At what strain along [010] under uniaxial stress does Bi4BrNO4 (C2/m) reach a volume per atom of 17.723 Å³, within 0.020 Å³? I addressed this with a series of PET-OMat-S+D3(BJ) calculations in UPET. Calculations can be carried out only at the following settings: -4.5, -3, -1.5 and 0 %.

I started the search at 0 %, which gave 18.074 Å³. Given that stretching a crystal usually gives it more volume, and that the value so far was too high, the appropriate next setting was −1.5 %. At this setting I found 17.964 Å³.

The last two runs, joined by a straight line, point to about −4.8 %. At −4.5 %, the closest available setting, I obtained 17.733 Å³. With this value inside the tolerance, I stopped the search after three runs in total.

The table below lists all the runs described above in the order in which I carried them out.

```
strain (%),volume per atom (Å³)
0,18.074
-1.5,17.964
-4.5,17.733
```